The goal is a crystal with a band gap of 1.2 eV, within 0.1 eV, from a pool of 14 crystals that contain chlorine. Calculations with PBEsol, run in Quantum ESPRESSO, check the candidates one by one. The following table lists the formation energy of the candidates, known from earlier calculations.

```
candidate	formation energy (eV/atom)
Cs2AlInBr2Cl4 (I4/mmm)	-1.5984
Rb3AgCl4 (Pm-3m)	-1.4889
Cs6Cl4O (R-3c)	-1.7886
Ba4I3ClF4 (I4mm)	-3.0748
CsKNaYCl6 (F-43m)	-2.1695
Na2InH4ClO4 (P4/nmm)	-1.3915
CsKClF (P4/mmm)	-2.2268
K2TiBr2Cl4 (Imm2)	-1.7781
CrAs4H12ICl2 (C2/m)	-0.1288
Bi4PClO4 (C2/m)	-0.9440
Ba2NaClO6 (Fm-3m)	-1.3815
CsPbIBrCl (Pmmm)	-1.3691
RbBa2PCl2 (P-6m2)	-1.7133
CsAgClF (P4/mmm)	-1.2795
```

The search is guided by earlier results for crystals that contain chlorine, in which a higher formation energy usually came with a smaller band gap. The first candidate is K2TiBr2Cl4, with a band gap of 1.5 eV. The result lies above the target. We move to a crystal with a higher formation energy, Cs2AlInBr2Cl4 (−1.5984 eV/atom), and get 2.3 eV. The value for Cs2AlInBr2Cl4 moves the wrong way, showing that more than formation energy matters. The search carries on. Since the result is too high, the search turns to Bi4PClO4, whose formation energy is higher at −0.9440 eV/atom. Its result is 0.3 eV. The last two results, taken along a straight line, suggest a formation energy of about −1.2385 eV/atom. Among the remaining candidates, CsAgClF with −1.2795 eV/atom lies closest. Its result is 0.8 eV. If the last two results are joined by a straight line, the target falls at a formation energy of roughly −1.5479 eV/atom. Of the remaining crystals, Rb3AgCl4 (−1.4889 eV/atom) is nearest, and it yields 1.8 eV. A linear estimate from the last two results points to a formation energy near −1.3633 eV/atom. The closest remaining candidate is CsPbIBrCl, with −1.3691 eV/atom, and its result is 1.3 eV. CsPbIBrCl meets the target with 1.3 eV, after six runs.